## Finding a crystal with a chosen volume per atom among crystals with the wurtzite structure

This search goes through 13 crystals with the wurtzite structure to find one with a volume per atom of 13.399 Å³ within 0.900 Å³. The calculations use WC in Quantum ESPRESSO, one crystal at a time.

For all candidates, the mean atomic mass is known in advance. The values are as follows.

```
candidate,mean atomic mass (u)
WP,107.41
InN,64.41
SiGe,50.36
BeTe,68.31
CdTe,120.00
BAs,42.87
InAs,94.87
InP,72.90
WN,98.92
WAs,129.38
LiF,12.97
NbN,53.46
InSb,118.29
```

For crystals with the wurtzite structure, previous results indicate that the volume per atom is mostly larger where the mean atomic mass is higher. This trend is used to choose candidates.

1. For CdTe, the first crystal calculated, the result is 34.447 Å³.
2. The result lies above the target. We therefore move to a lower mean atomic mass and calculate BAs (42.87 u), which yields 13.655 Å³.

Since this is within the tolerance of the target, no further crystals need to be examined.